Adjusting the biaxial strain in the (0001) plane to set the mean nearest-neighbour distance of LaYO3 (P-3m1)

At which biaxial strain in the (0001) plane does the mean nearest-neighbour distance of LaYO3 (P-3m1) reach 2.3251 Å, within 0.0005 Å? Calculations with LDA in the unnamed plane-wave code answer this. For this question the available settings are 0, +1.2, +2.4 and +3.6 %, and the answer must be drawn from among them.

Starting at 0 %, we find 2.3183 Å. The value so far is too low. Since stretching a crystal usually moves its atoms apart, the next setting lies on the side that corrects this, and it is +1.2 %. It gives 2.3218 Å. The last two runs, joined by a straight line, point to roughly +2.3 %. At +2.4 %, the nearest available setting, the result is 2.3250 Å. The result meets the target of 2.3251 Å within the tolerance, which ends the search after three runs.